On the strain along [001] under uniaxial stress at which K2O (antifluorite) attains a set mean nearest-neighbour distance

The strain along [001] under uniaxial stress is to be found at which K2O (antifluorite) has a mean nearest-neighbour distance of 2.746 Å, within 0.001 Å. Calculations are done with PET-MAD-S 1.6 in UPET. Only the settings -1.6, -0.8, 0, +0.8 and +1.6 % can be used for runs.

At −0.8 %, the first result is 2.751 Å. The value so far is too high. Since stretching a crystal usually moves its atoms apart, −1.6 % was run next. It gave 2.746 Å. This is close enough to the target. The search was completed in two runs.